## Finding the share of N replaced by C at which HfN (rock salt) reaches a chosen Poisson's ratio

We want to know the share of N replaced by C for which the Poisson's ratio of HfN (rock salt) comes to 0.243 within 0.004. Calculations with PET-MAD-S 1.6, carried out in UPET, will tell us. Only 0, 25, 50, 75 and 100 % are available as settings for the runs, and any answer must be chosen from among them.

Our first run is at 0 %, and it comes out at 0.263.

Since the first run already sat at an end of the range and came out too high, the search can only move the other way. 50 % gives 0.201.

If we draw a straight line through the two most recent results, it meets the target near 16 %. We therefore run at 25 %, the closest setting we can use, and get 0.241.

Since the value now falls within the tolerance, no further runs are needed, and the search finishes after three runs.